# Matching a prescribed density of states near the Fermi level within a set of crystals of space group P4/nmm that contain germanium

Among 10 crystals of space group P4/nmm that contain germanium, the aim is to find one with a density of states near the Fermi level of 0.19 states/eV per atom, within 0.02 states/eV per atom, calculating one candidate at a time with PBE in Quantum ESPRESSO 7.5. From earlier calculations, the volume per atom is available for every candidate. These values appear in the table that follows.

| candidate | volume per atom (Å³) |
|---|---|
| TaPtGe | 17.4 |
| PdIrGe | 16.0 |
| CaBe2Ge2 | 16.0 |
| TaPdGe | 17.2 |
| Be2CdGe2 | 15.9 |
| PdSiGe | 16.7 |
| MnAlGe | 14.9 |
| PdMoGe | 16.1 |
| NiPdGe | 13.9 |
| TiPdGe | 16.2 |

Earlier results for crystals of space group P4/nmm that contain germanium show that those with a larger volume per atom mostly have a higher density of states near the Fermi level. This guides the choice among the candidates.

1. Starting with PdMoGe, the calculation gives 0.66 states/eV per atom.
2. Too high a result points to a smaller volume per atom, and NiPdGe, at 13.9 Å³, is calculated next, yielding 0.18 states/eV per atom.

The tolerance is satisfied, which identifies this crystal as the one the search was looking for.